Which pressure gives LaInPd2 (P6_3/mmc) a lattice parameter a of 4.5787 Å, within 0.0040 Å? To find out, we calculate the lattice parameter a with PBEsol in VASP at several settings. We can carry out runs at 0, 2, 4 and 8 GPa and at no other settings.

We begin at 0 GPa and obtain 4.6261 Å. So far the value is too high. Physics gives a clear hint here: pressure usually shortens the lattice parameters. Following that hint, we move to 2 GPa and obtain 4.6018 Å. By a straight-line estimate from the two latest runs, we need about 3.9 GPa. The closest setting is 4 GPa, which gives 4.5797 Å. This is within the tolerance, and the search ends here after three runs.